Matching a target band gap within a set of crystals of space group Cm

The task is to pick out, from 12 crystals of space group Cm, one that has a band gap of 1.4 eV within 0.1 eV. We calculate the band gap for a single candidate at a time with GLLB-SC, run in GPAW. It is important to know that the atomic positions and cell shapes came from an earlier relaxation with r2SCAN+rVV10.

The table below gives the mean atomic mass of each candidate, a value we already know before the search begins.

```
candidate,mean atomic mass (u)
Mo4Te5SeS2,97.07
Al3B4N7,15.87
Sn8Te5S3,105.24
HfSn2Se3S3,83.22
Mo4Te5Se2S,100.98
Ge7SnSe8,78.68
ZrSn2Se3S3,73.53
Mo4Te5Se3,104.89
Pd2SiGeS6,50.59
Bi3SbTe5Se,146.57
AlB2N3,15.10
WMoTeSe3,107.38
```

We can let earlier results guide the search. Among crystals of space group Cm, those with a higher mean atomic mass have mostly shown a smaller band gap.

For Mo4Te5Se3, the first candidate, the result is 1.0 eV. The result is too low. Following our rule, we turn to Mo4Te5SeS2, which has a lower mean atomic mass of 97.07 u, and obtain 0.7 eV. For Mo4Te5SeS2 the rule of thumb fails, since the value moved away from the target. We keep in mind that the mean atomic mass is not all that counts and continue. Since the result is too low, the next candidate should have a lower mean atomic mass. Ge7SnSe8, at 78.68 u, gives 1.5 eV. This crystal therefore meets the target of 1.4 eV within the tolerance, and the search stops after three runs.